This memo tracks a search: for Mo2SeS3 (P3m1), what strain along [1-100] under uniaxial stress brings the volume per atom to 18.464 Å³ within 0.020 Å³? Each run uses PET-MAD-S 1.6+D3(BJ) in UPET 0.3.1. The settings available for runs are 0, +1.2, +2.4 and +3.6 %, and only those.

We start at +1.2 % and get 18.615 Å³. So far the result is too high. We know that stretching a crystal usually gives it more volume, so that points to 0 % as the next setting. It gives 18.469 Å³. That is inside the tolerance, so the search stops here after two runs.